Searching crystals that contain yttrium for a chosen mean nearest-neighbour distance

The task is to find a crystal with a mean nearest-neighbour distance of 2.24 Å, within 0.04 Å. There are 13 crystals that contain yttrium to choose from. We calculate them one by one with r2SCAN in the unnamed code.

The mean atomic mass is already known for every candidate. The table lists it.

| candidate | mean atomic mass (u) |
|---|---|
| CsYO2 (P6_3/mmc) | 63.5 |
| SrYFe2O5 (P4/mmm) | 40.9 |
| Y4Bi3Sb (Pm-3m) | 138.0 |
| YPt3 (Cu3Au type) | 168.5 |
| Li2YSbTe4 (P2/m) | 91.9 |
| YScN2 (Pmmn) | 40.5 |
| YPtSb (half-Heusler) | 135.2 |
| La2YTi3O9 (P4/mmm) | 43.6 |
| Y2Al2InN5 (R3m) | 41.7 |
| YAlO3 (R-3c) | 32.8 |
| LaY (P3m1) | 113.9 |
| YBi3Se2O4 (Amm2) | 93.8 |
| YScInN3 (I4mm) | 48.5 |

The mean atomic mass helps us here. In earlier results for crystals that contain yttrium, crystals with a higher mean atomic mass mostly also had a larger mean nearest-neighbour distance.

We start with YBi3Se2O4. The result is 2.46 Å.

Too high. We need a lower mean atomic mass, so we take CsYO2 (63.5 u). It gives 2.41 Å.

This lies above the target. So we move to a lower mean atomic mass. La2YTi3O9 has 43.6 u and gives 2.11 Å.

The straight line through the last two results reaches the target at a mean atomic mass of about 52.2 u, and YScInN3 (48.5 u) is closest among those left. It gives 2.27 Å.

It is within the tolerance, so the search ends with this crystal.